Which of 10 point defects in crystals that contain iodine has a change in volume per atom of −1.14 %, within 0.10 %? Candidates were calculated one at a time with PBE+D3(BJ) in GPAW. Earlier calculations had already given the distance to the site's neighbours of every candidate. These values are listed below.

```
candidate  crystal structure                                           defect  mean distance to neighbours (Å)
Hf2P3I3                   Pm                                         16.7% Se                             2.92
BiSeI                   Pnma                                         12.5% As                             2.81
SnPb2I6                 P3m1                       Bi-doped, cell of 36 atoms                             3.19
SbSeI                   Pnma                                           25% Mg                             2.76
BeI2                    Ibam                                            25% B                             2.40
AuI                 P4_2/ncm  12.5% Te, +3% biaxial strain in the (001) plane                             2.57
GaCuI4                  C2/m                                           25% Si                             2.88
CuIBr                  P-4m2                       Se-doped, cell of 24 atoms                             2.31
KYI2F2                   R3m                       Te-doped, cell of 24 atoms                             3.20
Mg2IBr3                 P3m1                                            25% S                             2.49
```

Among point defects in crystals that contain iodine, earlier results had shown that the change in volume per atom was mostly larger where the distance to the site's neighbours was larger. The candidates were picked with this in mind.

1. The calculation for Bi-doped SnPb2I6, taken first, gave 0.37 %.
2. Too high, so the search moved to a smaller distance to the site's neighbours, choosing GaCuI4 with 25% Si at 2.88 Å. It gave 0.73 %.
3. With GaCuI4 with 25% Si, the result moved away from the target despite its distance to the site's neighbours. The rule of thumb did not hold here, and the search went on. Being too high, the result pointed to a smaller distance to the site's neighbours. Mg2IBr3 with 25% S (2.49 Å) was calculated next and gave −2.85 %.
4. From the last two results, a linear estimate placed the target near a distance to the site's neighbours of 2.68 Å. The candidate closest to this, SbSeI with 25% Mg with 2.76 Å, gave −0.14 %.
5. A straight line through the last two results put the target at a distance to the site's neighbours of about 2.66 Å. Of the candidates left, AuI with 12.5% Te came nearest, at 2.57 Å, and gave −1.10 %.

Its result matched −1.14 % within the tolerance, which made it the crystal looked for.